### Picking a crystal by bulk modulus from among crystals that contain bismuth

Which of these 11 crystals that contain bismuth has a bulk modulus of 42.6 GPa? We accept anything within 3.0 GPa and check candidates one by one with SevenNet-0+D3(BJ) calculations in SevenNet 0.13.0. From earlier calculations, we already know the formation energy of each candidate:

\begin{tabular}{lrr}
\hline
candidate & structure & formation energy (eV/atom) \\
\hline
BiSbTeSe2 & P2/m & -0.2901 \\
Bi3SbTe4S2 & Cm & -0.2944 \\
BiSbTe2Se & P2\_1/m & -0.2459 \\
NaZr2BiO6 & P4/mmm & -2.5099 \\
Sr2ZnBiP & P2\_1/m & -0.8320 \\
La3GdPt4Bi4 & P-43m & -1.0189 \\
BiBr3 & C2/m & -1.0099 \\
Bi2Sb2Te5Se & C2/m & -0.2304 \\
Bi2Te2Se & Cm & -0.2965 \\
TaBi3O7 & P-1 & -1.8922 \\
LiBiO3 & R-3c & -1.3015 \\
\hline
\end{tabular}

Among crystals that contain bismuth, earlier results show that a higher formation energy mostly comes with a lower bulk modulus. This guides which candidate we try next. First up is NaZr2BiO6, with a bulk modulus of 164.4 GPa. Too high. Bi3SbTe4S2, whose formation energy is −0.2944 eV/atom, is higher in formation energy and gives 42.1 GPa. So this crystal is the one we wanted, and we are done.